Search over the share of Ge replaced by Si for a desired Young's modulus of ZnGeP2 (P-4m2)

We want to find the share of Ge replaced by Si at which ZnGeP2 (P-4m2) has a Young's modulus of 142.80 GPa, allowing a tolerance of 0.50 GPa. The calculations use HSE06 in the unnamed plane-wave code. The calculations are restricted to the following settings: 0, 33.3, 66.7 and 100 %.

At 33.3 %, the starting point, the result is 135.86 GPa. The value is below the target. Since one run alone does not indicate the direction, we try 66.7 %, which gives 139.09 GPa. The last step went the right way but not far enough, so the next run is at 100 %, further on. It gives 142.55 GPa. The result is close enough to the target of 142.80 GPa, and the search stops after three runs.